The question considered here is the pressure at which Cs3Sb2Cl9 (P321) attains a lattice parameter a of 7.22 Å, with a tolerance of 0.03 Å. Calculations with PBEsol, carried out in GPAW, are used to answer it. Calculations are available only at 0, 2, 4, 6 and 8 GPa.

Initially, a run is made at 8 GPa. It returns 6.84 Å.

So far the result is too low. It is known that pressure usually shortens the lattice parameters. The search therefore moves to 6 GPa, and the result there is 6.93 Å.

The last two results, joined by a straight line, point to about -0.4 GPa. The nearest available setting is used, at 0 GPa, and gives 7.52 Å.

The target is now bracketed by the runs at 0 GPa and 6 GPa. A run at 4 GPa, between these two settings, gives 7.05 Å.

A linear estimate from the last two runs places the target at about 2.6 GPa. The run is made at 2 GPa, the nearest available setting, and gives 7.21 Å.

The value is thus close enough to the target of 7.22 Å, and the search concludes.